**Search for a target volume per atom among crystals that contain aluminium**

Calculations with PBE+D3(BJ) in VASP are used to identify, among 15 crystals that contain aluminium, a crystal with a volume per atom of 26.9 Å³, within 0.6 Å³. Candidates are taken one at a time.

The candidates and their known mean atomic mass are listed below.

```
candidate      structure  mean atomic mass (u)
Al2B4AsN5          P-3m1                  20.2
AlCuTe2            I-42d                  86.4
Al2GaIn3As3P3       P31m                  65.5
AlBiO3               R3c                  56.8
AlBPN                R3m                  20.7
AlInSbN              R3m                  69.4
AlAuPBr              R3m                  83.7
AlB2P3              Amm2                  23.6
Cs2NaAlCl6         Fm-3m                  52.8
AlB3N4             P-43m                  14.4
AlCuO2             I-42d                  30.6
AlGa2As3            P3m1                  65.2
LiAlAgAu           F-43m                  84.7
AlGaB2N4           P-6m2                  21.8
Al2InAs3           I-4m2                  65.6
```

Among crystals that contain aluminium, earlier calculations indicate that those with a higher mean atomic mass generally also have a larger volume per atom, and the selection was made on this basis.

LiAlAgAu is calculated first and gives 15.5 Å³.

Since the result is too low, AlCuTe2 is chosen next for its higher mean atomic mass of 86.4 u. Its calculated value is 26.9 Å³.

As the result lies within the tolerance, the search ended with this crystal.